Selection of a crystal with a target substitution energy from lead-doped crystals

From a set of 13 lead-doped crystals, a crystal with a substitution energy of 2.519 eV, allowing a deviation of 0.300 eV, is to be found. Each candidate is calculated individually in VASP 6.6.1 at the r2SCAN level. Below, each candidate is listed with its distance to the site's neighbours from earlier calculations.

| candidate | crystal structure | defect | mean distance to neighbours (Å) |
|---|---|---|---|
| KNa2BN2 | I4/mmm | Pb-doped, cell of 30 atoms | 2.706 |
| AlInSbP | P3m1 | Pb-doped, cell of 36 atoms | 2.824 |
| Ti3In | P6_3/mmc | Pb-doped, cell of 24 atoms | 2.967 |
| CoCu2SnS4 | I-42m | Pb-doped, cell of 32 atoms | 2.736 |
| Al3GaSb3As | R3m | Pb-doped, cell of 32 atoms | 2.904 |
| NbN | NiAs type | Pb-doped, cell of 36 atoms | 2.441 |
| ZrHfN2 | R-3m | Pb-doped, cell of 28 atoms | 2.485 |
| WMoSi3Ge | P4mm | Pb-doped, cell of 24 atoms | 2.829 |
| SrLaAlO4 | I4mm | Pb-doped, cell of 35 atoms | 2.222 |
| Cr2CdSe4 | spinel | Pb-doped, cell of 28 atoms | 2.866 |
| Al3Pt2 | P-3m1 | Pb-doped, cell of 45 atoms | 2.934 |
| AlRu | CsCl type | Pb-doped, cell of 32 atoms | 2.791 |
| LaCrO3 | R-3c | Pb-doped, cell of 40 atoms | 2.727 |

Earlier results for lead-doped crystals show that those with a larger distance to the site's neighbours mostly have a lower substitution energy. This is used to guide the choice of candidates. For Pb-doped WMoSi3Ge, the first candidate, the calculated substitution energy is 8.027 eV. A larger distance to the site's neighbours is sought in the next candidate because the last result lies above the target. This leads to Pb-doped Ti3In, with 2.967 Å, which gives 0.215 eV. From the last two results, a linear estimate points to a distance to the site's neighbours of roughly 2.926 Å. Among those left, Pb-doped Al3Pt2 is closest with 2.934 Å. It returns 2.636 eV. The target is thereby met within the tolerance, and this crystal is taken as the one looked for.